The question was at which share of Ge replaced by Si the density of NiGe (Pnma) reached 6.0 g/cm³, within 0.1 g/cm³. I answered it with calculations using PET-OMat-S in UPET 0.3.1. The set of settings open to calculation was 0, 25, 50, 75 and 100 %, and nothing else.

The first run, at 75 %, gave 6.5 g/cm³. This was too high. With only one result I could not tell which way to move, so the second run was at 25 %, giving 7.5 g/cm³. A linear estimate from the previous two points gave about 100 %. I ran the nearest available setting, 100 %, which gave 5.9 g/cm³. This was within tolerance. The run at 100 % gave 5.9 g/cm³, close enough to 6.0 g/cm³, and the search took three runs.